## Selecting from crystals that contain cobalt by maximum zone-centre phonon frequency without LO shift

Aim: among 11 crystals that contain cobalt, find one with a maximum zone-centre phonon frequency without LO shift of 291 cm⁻¹, within 2 cm⁻¹. Candidates are calculated one by one with EAM in LAMMPS.

Known in advance for all candidates: the mean atomic mass.

| candidate | mean atomic mass (u) |
|---|---|
| TaCo3Ni3Mo (Pm) | 78.7 |
| FeCo2Pd (Pmmm) | 70.0 |
| Fe2Co5Ni (P4/mmm) | 58.1 |
| Co3Ni3Pt2 (Pm) | 92.9 |
| CoNi2Pt (R-3m) | 92.8 |
| CoNi2Cu2 (I4/mmm) | 60.7 |
| CoCuAg2 (P4/mmm) | 84.6 |
| Fe3Co2Ni2 (Cm) | 57.5 |
| Co2NiCu (P4/mmm) | 60.0 |
| Fe3Co3Ni5Pt (Pm) | 69.4 |
| CoPd2Pt (P2/m) | 116.7 |

Among crystals that contain cobalt, those with a higher mean atomic mass have mostly had a lower maximum zone-centre phonon frequency without LO shift in earlier results. The choice follows this trend.

Starting with CoCuAg2, the maximum zone-centre phonon frequency without LO shift comes out as 225 cm⁻¹. Being below the target, this result points to a crystal with a lower mean atomic mass. Fe2Co5Ni, whose mean atomic mass is 58.1 u, gives 312 cm⁻¹. The last two results, joined by a straight line, place the target near a mean atomic mass of 64.5 u. Of the remaining candidates, CoNi2Cu2 (60.7 u) is closest. Result 292 cm⁻¹. This crystal is the one sought. Search complete.